Using UPET with PET-MAD-S 1.6, the density is calculated for one candidate at a time, to find which of 14 crystals that contain zinc has a value of 3.623 g/cm³, within 0.200 g/cm³. The mean atomic mass of each candidate is already known and is listed in the table below.

```
candidate	mean atomic mass (u)
ZrZnF6 (R-3)	33.82
La2ZnGaAg4 (R-3m)	105.55
HfZnCu2Se4 (I-4)	85.86
ZrZn3 (Cu3Au type)	71.84
HgZnTe2 (R3m)	130.29
Lu6ZnSnC2 (P4/mmm)	125.79
Zn2Sn (antifluorite)	83.16
LaZn2Si2 (Imm2)	65.17
ZnCd4SeS4 (Cm)	72.22
CdZnS2 (P4/mmm)	60.48
La2MgZn (P4/mmm)	91.88
Ca2ZnN2 (I4/mmm)	34.71
MgZnHgTe3 (C222)	112.18
ZnAgPt2 (P4/mmm)	140.85
```

Among crystals that contain zinc, a higher mean atomic mass has mostly been found together with a higher density in earlier results, so this helped decide which candidate to try next.

1. For the first candidate, HgZnTe2, the calculated density is 6.782 g/cm³.
2. The result lies above the target, so La2MgZn is tried next, as its mean atomic mass is lower (91.88 u). It gives 5.282 g/cm³.
3. A straight line through the two latest results points to a mean atomic mass near 49.40 u. The remaining candidate closest to this is CdZnS2 (60.48 u). The calculation yields 5.459 g/cm³.
4. The result for CdZnS2 does not follow the rule of thumb and lies further from the target. This means that other things besides the mean atomic mass play a part, and the search goes on. Since the result is above the target, a crystal with a lower mean atomic mass is chosen next. This is Ca2ZnN2, whose mean atomic mass is 34.71 u, and it gives 3.616 g/cm³.

This is within the tolerance of the target, so this crystal is the one that was looked for.